This search fixes the strain along [001] under uniaxial stress for which ZnCd2Pt (P4/mmm) reaches a mean nearest-neighbour distance of 2.7264 Å, give or take 0.0060 Å. Calculations: LDA, VASP 6.6.1. The setup allows runs at -2, -1, 0, +1 and +2 % and at no other settings.

We begin with 0 %, which yields 2.7667 Å.

So far the value is too high, and stretching a crystal usually moves its atoms apart. This points to -2 % as the next setting. It gives 2.7112 Å.

Drawing a straight line through the last two points puts the target near -1.5 %. At -1 %, the nearest option, we obtain 2.7387 Å.

Between the neighbouring settings -2 % and -1 %, the result passes 2.7264 Å, but neither run lands within the tolerance. The closest setting is -1 % with 2.7387 Å. A linear estimate places the target at roughly -1.4 %.